This section finds the biaxial strain in the (001) plane giving HfCl4 (P2/c) a minimum direct gap of 3.886 eV, within 0.004 eV, using rev-vdW-DF2 calculations in Quantum ESPRESSO. No runs are provided outside the set -2, -1, 0, +1 and +2 %.

The search starts at -2 %, which gives 3.842 eV. Result of the first run, at an extreme setting: too low. Settings on one side are therefore excluded, and -1 % is run next. It gives 3.863 eV. A straight line through the last two runs reaches the target at about +0.1 %. The nearest available setting is 0 %, which gives 3.887 eV. This is within the tolerance, and the search ends.